Locating the pressure that yields a desired volume per atom for TaNbC2 (P-6m2)

This section locates the pressure at which the calculated volume per atom of TaNbC2 (P-6m2) equals 12.03 Å³, within 0.04 Å³. All runs use PBEsol in VASP 6.6.1. No setting other than 0, 5, 10 and 20 GPa can be sampled.

A first calculation at 5 GPa returns 12.66 Å³. 20 GPa is chosen next because the value is too high and pressure lowers the volume per atom. This run gives 12.06 Å³. The search is complete after two runs, since this value matches the target within the tolerance.